We searched 9 crystals of space group P-42m for a formation energy of −3.464 eV/atom (within 0.100 eV/atom). The formation energy of each candidate was computed in turn with LAK in VASP.

The volume per atom of each candidate is known from earlier calculations and is listed below.

```
candidate   volume per atom (Å³)
In4SbAs2P                   30.9
ZrHf2GeO8                   10.9
LiTaCu2Te4                  30.7
LiTaCu2S4                   23.4
In4SbAsP2                   30.0
LiVCu2S4                    22.0
Ga4Sb2AsP                   26.3
ZrHf2TiO8                   11.0
LiTaCu2Se4                  25.8
```

In earlier results for crystals of space group P-42m, candidates with a larger volume per atom mostly also had a higher formation energy, so we let the volume per atom steer the search. Calculating In4SbAsP2 first, we find a formation energy of −0.387 eV/atom. This is too high, so we turn to a crystal with a smaller volume per atom: ZrHf2GeO8, whose volume per atom is 10.9 Å³. It gives −3.397 eV/atom. This is within the tolerance of the target value, so this crystal is the one we were looking for, found after two runs.